Pressure needed for the target maximum zone-centre phonon frequency without LO shift of ScAl3N4 (Pm-3m)

Goal: the pressure at which the maximum zone-centre phonon frequency without LO shift of ScAl3N4 (Pm-3m) reaches 692.47 cm⁻¹, within 3.00 cm⁻¹. Calculations with PBE in VASP 6.6.1 answer this. Runs are possible only at 0, 4, 8 and 12 GPa.

The first run, at 12 GPa, gives 741.07 cm⁻¹. Since the first run, at an extreme setting, came out too high, settings on only one side are left. Next: 8 GPa, giving 725.14 cm⁻¹. A linear estimate from the last two runs puts the target near -0.2 GPa. We run at 0 GPa, the closest available setting, and get 690.82 cm⁻¹. The run at 0 GPa gives 690.82 cm⁻¹, which meets the target. The search ends after three runs.